# Adjustment of strain along [0001] under uniaxial stress to reach a target mean nearest-neighbour distance in AlAu2Sn (P-6m2)

The search concerns AlAu2Sn (P-6m2) and asks which strain along [0001] under uniaxial stress brings its mean nearest-neighbour distance to 2.6958 Å, within 0.0009 Å. The answer is obtained from SCAN calculations in GPAW. Calculations are available only at -2.25, -1.5, -0.75 and 0 %.

Initially, a run is made at 0 %. It returns 2.7019 Å. Because stretching a crystal usually moves its atoms apart, a value that is too high points to -1.5 % as the next setting. This run gives 2.6895 Å. The last two results, joined by a straight line, point to about -0.74 %. The nearest available setting is used, at -0.75 %, and gives 2.6957 Å. With this result inside the tolerance, the search is complete after three runs.